Ca2MgGe2Pb (P-4m2): matching a target in-plane stress by adjusting the biaxial strain in the (110) plane

This search asks which biaxial strain in the (110) plane gives Ca2MgGe2Pb (P-4m2) an in-plane stress of -2.2 GPa, within 0.2 GPa. The calculations are done with MACE-MPA-0 in MACE 0.3.16. Runs can be done at -2.4, -1.2, +1.2 and +2.4 %, but not at any setting in between or beyond.

A first calculation at -1.2 % yields -1.0 GPa. So far the value is too high. Since more stretching needs more tensile stress, the next setting to try is -2.4 %, which gives -2.1 GPa. That is close enough to the target of -2.2 GPa, so the search ends after two runs.